The question here concerns AlPd3Bi2Cl2 (I-4m2): for what pressure is its volume per atom equal to 21.549 Å³, within 0.040 Å³? I address it with PBE+D3(BJ), as implemented in VASP. The available data are limited to the settings 0, 0.5, 1 and 2 GPa.

A first calculation at 0 GPa yields 21.782 Å³. The search has so far produced a value that is too high. As pressure lowers the volume per atom, the setting to try next is 0.5 GPa. Its result is 21.529 Å³. With this result inside the tolerance, no further runs are needed. The search took two runs. Interpolation between the calculated points places exactly 21.549 Å³ at approximately 0.460 GPa.